We search 16 crystals that contain nickel for a formation energy of -0.87 eV/atom, within 0.04 eV/atom, calculating one candidate at a time with PBE in SIESTA. The mean atomic mass is known for each crystal, and we list it below:

```
candidate	structure	mean atomic mass (u)
NiPtRu2	P2/m	113.98
NiCu2PtSi4	Pm	61.65
YZnNi4	Cmmm	64.84
Ni4SiGe3	R3	60.09
Co3Ni4Cu3	P4mm	60.22
NiCu2Ir	P4mm	94.50
CoNi3O6	R3	33.10
NiPtSi2	Cc	77.49
TiNiSi4	R-3m	36.48
HfNiSi	half-Heusler	88.42
NiCu5AgPt	Pmm2	84.92
MnFeNi5Pd	P4/mmm	63.83
Al3Ni2	R-3m	39.67
NiPdGe2	P2_1/m	77.59
NiPdPtRu	Pmmm	115.32
NiRu	R-3m	79.88
```

Among crystals that contain nickel, a higher mean atomic mass mostly goes with a higher formation energy, judging by earlier results. That guides our choice here.

1. We try NiPtRu2 first and find 0.11 eV/atom.
2. The result is above the target, so we go for a lower mean atomic mass. With TiNiSi4, at 36.48 u, we get -0.33 eV/atom.
3. Too high. We move to a lower mean atomic mass and take CoNi3O6, whose mean atomic mass is 33.10 u. It gives -0.87 eV/atom.

So this is the crystal we are looking for, and we stop after three runs.